**Biaxial strain in the (001) plane as a handle on the mean nearest-neighbour distance of Ca2Cu6P5 (I4/mmm)**

We look for the biaxial strain in the (001) plane that gives Ca2Cu6P5 (I4/mmm) a mean nearest-neighbour distance of 2.4180 Å, within 0.0007 Å, using r2SCAN calculations in VASP. Runs can only be set up at the following settings: -2.4, -1.6, -0.8 and 0 %.

Starting at 0 %, the result is 2.4321 Å. So far the result is too high, and it is known that stretching a crystal usually moves its atoms apart. The search therefore continues with −1.6 % and obtains 2.4219 Å. A straight line through the last two runs reaches the target at about −2.21 %. The nearest available setting is −2.4 %, which gives 2.4177 Å. The target of 2.4180 Å is now met within the tolerance, and the search is complete.

In the table that follows, the runs described above are given in the same order as they were run.

| strain (%) | mean nearest-neighbour distance (Å) |
|---|---|
| 0 | 2.4321 |
| −1.6 | 2.4219 |
| −2.4 | 2.4177 |